**A screen of crystals of space group Pmm2 that contain phosphorus for a chosen mean nearest-neighbour distance**

Which of 14 crystals of space group Pmm2 that contain phosphorus has a mean nearest-neighbour distance of 2.531 Å, within 0.009 Å? We calculate the mean nearest-neighbour distance one candidate at a time with PBE in CP2K 2026.2. Known values of mean atomic mass for all candidates:

```
candidate     mean atomic mass (u)
Al4SbAsP2                       46
Ga2In2SbAsP2                    78
Al2In4As3P3                     69
AlInSbP                         74
AlIn3Sb3P                       96
Al4Sb2AsP                       57
ScAlAsP                         44
Lu2Ga2SbAsP2                    94
AlBPN                           21
GaIn3BiP3                       90
TaNb3P4                         73
GaInAsP                         73
Ta3Nb3As2P4                     91
Cu3AsP                          59
```

Guiding the search is a trend seen earlier in crystals of space group Pmm2 that contain phosphorus, whose members with a higher mean atomic mass mostly show a larger mean nearest-neighbour distance. First up is Cu3AsP: 2.340 Å. With the result too low, we turn to Ga2In2SbAsP2, which has a higher mean atomic mass (78 u). Result: 2.529 Å. With this result, the crystal that was looked for is found after two runs.